The task is to find, among 9 films with (110) faces, a crystal with an ionisation energy of 4.979 eV, give or take 0.100 eV. Calculations with LDA, carried out in Quantum ESPRESSO 7.5, are made for one candidate after another. It should be kept in mind that the geometries come from a prior relaxation with PBE.

Each candidate's band gap is available from earlier calculations, and the table that follows sets these values side by side.

```
candidate	crystal structure	film	band gap (eV)
LaH3(110)	Fm-3m	9.8 Å	0.561
AgGaS2(110)	I-42d	8.2 Å	1.455
Al3PN2(110)	Cmc2_1	5.0 Å	1.850
Cd2TeSe(110)	–	9 Å, Te at the surface	1.042
CsI(110)	–	11 Å, Cs at the surface	3.270
Cd2SeS(110)	–	9 Å, S at the surface	1.159
GaInN2(110)	I-42d	6.8 Å	0.774
HfC(110)	zinc blende	7.1 Å	0.283
CdSe(110)	–	13 Å, Se at the surface	0.905
```

Earlier results for films with (110) faces show that those with a larger band gap mostly have a higher ionisation energy as well. This trend guides the choice of which candidate to try next.

We start with CdSe(110), for which the calculation gives 5.902 eV.

Because the last value is too high, the next candidate should have a smaller band gap. LaH3(110), at 0.561 eV, is chosen and yields 2.665 eV.

A straight line through the last two results puts the target at a band gap of about 0.807 eV. Of the candidates left, GaInN2(110) comes nearest, at 0.774 eV, and it gives 5.742 eV.

At this point the search comes to an end without finding the crystal it was after. Both the guiding rule and the earlier results indicate a band gap between 0.561 eV and 0.774 eV, but among the candidates not yet tried there is none whose band gap lies between these bounds. The closest of the computed values was that of GaInN2(110), namely 5.742 eV.